For K6ZnSe4 (P6_3mc), the aim is a density of 2.79 g/cm³, within 0.01 g/cm³. The pressure is varied, and each setting is calculated with PBE in VASP. Runs can be carried out at 0, 0.5, 1 and 1.5 GPa, and at no other setting.

At 1.5 GPa, the first calculation gives 2.98 g/cm³. So far the value is too high. The relevant fact is that pressure raises the density. Accordingly, 0.5 GPa is tried next. Its result is 2.86 g/cm³. A linear estimate from the last two results points to about −0.08 GPa. The closest setting that can be used is 0 GPa. It yields 2.79 g/cm³. This lies within the tolerance of the target, and the search ends.